Which pressure gives the target mean nearest-neighbour distance for CdPbTeSe (R3m)

Using CP2K with PBE, I looked for the pressure at which the mean nearest-neighbour distance of CdPbTeSe (R3m) came to 2.98 Å, allowing a deviation of 0.01 Å. Only the settings 0, 2, 4 and 8 GPa were available for runs, so I could not check anything in between.

I started at 4 GPa, which gave 2.95 Å. The result so far was too low, and pressure usually brings the atoms closer together. That pointed to 0 GPa as the next setting, which gave 3.02 Å. A straight line through the last two runs reached the target at about 2.3 GPa. The nearest available setting was 2 GPa, which gave 2.98 Å. With that run inside the tolerance, the search was complete after three runs.